The question here is at which share of O replaced by S the lattice parameter c of Al4CO4 (Cmc2_1) reaches 9.1627 Å, within 0.0070 Å. It is answered with CHGNet 0.3.0 calculations in the chgnet package. For this question the available runs cover 0, 3.12, 6.25 and 12.5 % only.

Starting at 12.5 %, the calculation gives 9.2978 Å. Too high at the extreme setting, so the next run moves inward. At 3.12 % the result is 9.1600 Å.

The value is close enough to the target of 9.1627 Å, which ends the search after two runs. Exactly 9.1627 Å would correspond, by interpolation between the runs, to about 3.30 %.